Task: among 12 crystals of space group R-3m, find one whose Young's modulus is 310 GPa, within 10 GPa. Candidates are computed one after another. We use PBEsol in VASP 6.6.1. Earlier calculations give the volume per atom of each candidate. The table lists these values.

```
candidate  volume per atom (Å³)
Ta2Al3Cu                  14.74
SiC                       10.93
NaYS2                     22.06
LaTlS2                    28.01
Sr2NCl                    22.45
LiYTe2                    27.49
Zr2CN                     12.30
Cu                        11.35
Lu2YB6                    11.23
AgSbTe2                   26.95
LuAgS2                    19.73
ZnPbSe2                   22.98
```

Earlier results for crystals of space group R-3m show a pattern. Those with a larger volume per atom mostly have a lower Young's modulus. This guides the choice. NaYS2 is calculated first. Its Young's modulus is 78 GPa. This is too low. So a crystal with a smaller volume per atom comes next. That is Zr2CN, with a volume per atom of 12.30 Å³. It gives 439 GPa. A straight line through the last two results puts the target at a volume per atom of about 15.79 Å³. Among those left, Ta2Al3Cu comes nearest, at 14.74 Å³. It gives 308 GPa. This crystal is the one we were looking for. The search ends.